Goal: the biaxial strain in the (001) plane at which the volume per atom of TiPtSn (half-Heusler) reaches 19.478 Å³, within 0.060 Å³. Calculations with r2SCAN in GPAW 26.7.0 answer this. The available settings are limited to -3, -1.5, 0, +1.5 and +3 %.

Starting at +3 % gives 20.347 Å³. The value so far is too high. Since stretching a crystal usually gives it more volume, the next run used 0 %, which gave 19.760 Å³. A straight line through the last two results meets the target at about -1.4 %, so we run at the nearest available setting, -1.5 %, and get 19.491 Å³. The target, 19.478 Å³, is met within tolerance. Search complete.